In this part I wanted to find out at which biaxial strain in the (001) plane the minimum direct gap of ScBN2 (Cm) reaches 0.85 eV, within 0.02 eV. To answer this I ran calculations with PBE in VASP. Runs were possible only at -2, -1, 0, +1 and +2 %, so I had to choose from these values.

My first run, at 0 %, gave 1.08 eV. Since the result was too high and a single run did not show the direction, I ran a second calculation at +2 %, which gave 1.24 eV.

I drew a straight line through my last two results, which crosses the target near -2.9 %. The nearest setting available was -2 %, giving 0.86 eV. The result is within the tolerance, which ended the search after three runs.

The table below lists all of my runs in the order I made them.

```
strain (%)	minimum direct gap (eV)
0	1.08
2	1.24
-2	0.86
```